Selecting among crystals that contain arsenic by maximum atomic spin moment

The aim is to find which of 8 crystals that contain arsenic has a maximum atomic spin moment of 0.7 μB, to within 0.1 μB. The maximum atomic spin moment is calculated with LDA in FLEUR, one candidate at a time. The geometries were taken from an earlier relaxation with PBE.

The following table lists the density of states near the Fermi level of the candidates, drawn from calculations carried out earlier.

| candidate | DOS within 0.2 eV of the Fermi level (states/eV per atom) |
|---|---|
| FeBiAsS (P4/nmm) | 0.70 |
| YMnAs2 (P4/nmm) | 0.46 |
| MnCuAs (P4/nmm) | 0.35 |
| FeSbAsS (P4/nmm) | 0.76 |
| VInAsN (P3m1) | 0.73 |
| KFe2As2 (I4/mmm) | 0.93 |
| MnAs (NiAs type) | 0.82 |
| Fe2Cu2SbAs (P4mm) | 0.70 |

Among crystals that contain arsenic, a higher density of states near the Fermi level has mostly gone with a smaller maximum atomic spin moment in earlier results, and the choice of candidates is guided by this. The first calculation, for Fe2Cu2SbAs, yields 2.2 μB. This is too high, so the next candidate has a higher density of states near the Fermi level: KFe2As2, with 0.93 states/eV per atom. It gives 0.7 μB. This is the crystal sought, as its value is close enough to 0.7 μB.